Problem: at which biaxial strain in the (001) plane does the minimum direct gap of TaNbAl2N4O2 (P1) reach 2.971 eV, within 0.007 eV? Calculations with PBE in VASP answer this. Runs can be done only at -2, -1, 0, +1 and +2 %.

At 0 %, the first run gives 2.918 eV.

That is too low, and one run alone does not show which way to go, so a second run is made at +1 %. It gives 2.877 eV.

Next comes −1 %, the available setting nearest to −1.3 %, where a straight line through the last two runs reaches the target. It gives 2.958 eV.

Since the last step helped but fell short, −2 % comes next. It gives 2.994 eV.

Between the neighbouring settings −2 % and −1 % the result passes the target of 2.971 eV, yet both miss the tolerance. So the search ends without a match. −1 % comes closest with 2.958 eV, and a straight line between the two points gives about −1.4 % for the target.